We determine the biaxial strain in the (001) plane at which the maximum zone-centre phonon frequency without LO shift of H2O (I4_1/amd) reaches 3441.9 cm⁻¹ within 0.5 cm⁻¹, using PBE+D3(BJ) calculations in VASP. Calculations are available only at the following settings: -1, -0.5, 0, +0.5 and +1 %.

The first setting, 0 %, yields 3446.7 cm⁻¹.

Since the value is too high and its dependence on the setting is unknown, a second point at -1 % is calculated: 3441.7 cm⁻¹. The target of 3441.9 cm⁻¹ is thus reached within tolerance after two runs.